Out of 12 films that contain magnesium, one with an electron affinity of 3.7 eV is wanted, within 0.1 eV. The electron affinity of each candidate is calculated separately, with r2SCAN in the unnamed plane-wave code.

For each candidate, the band gap has been calculated before. These values are collected in the table below.

```
candidate           crystal structure    film  band gap (eV)
MgZn4SeS4(11-20)                  R3m   7.7 Å          2.977
MgZn4Te5(11-20)                   R3m   6.5 Å          2.054
MgZn2P2(11-20)                  P-3m1   3.9 Å          1.846
La2MgHfO6(11-20)                  R-3   8.6 Å          4.130
MgTiO3(11-20)                     R3c  10.1 Å          3.265
MgZn2Cd2Te5(11-20)                R3m   4.5 Å          2.718
MgO(110)                    rock salt  10.4 Å          2.687
MgCd5SeS5(10-10)                 P31m   6.2 Å          2.586
MgZnHgTe3(11-20)                 P3m1   6.7 Å          1.860
MgGeO3(0001)                      R-3  13.9 Å          4.616
Mg2SnO4(100)                     Pbam   7.8 Å          2.307
MgZn4S5(11-20)                    R3m   3.9 Å          3.563
```

The selection is guided by a trend seen in earlier results for films that contain magnesium: a larger band gap mostly comes with a smaller electron affinity.

Starting with Mg2SnO4(100), the calculated electron affinity is 4.5 eV. This is too high, so the next candidate has a larger band gap: MgZn4SeS4(11-20), whose band gap is 2.977 eV. It gives 3.3 eV. From the last two results, a straight line reaches the target at a band gap of roughly 2.754 eV. The remaining candidate closest to this is MgZn2Cd2Te5(11-20), at 2.718 eV, and it gives 3.0 eV. The result for MgZn2Cd2Te5(11-20) moved away from the target, against the rule of thumb, so the band gap does not settle the matter on its own. The search continues. Since the value is too low, the next choice is MgCd5SeS5(10-10), with a smaller band gap of 2.586 eV. The result is 3.7 eV. With this result, the search for a crystal near 3.7 eV is complete.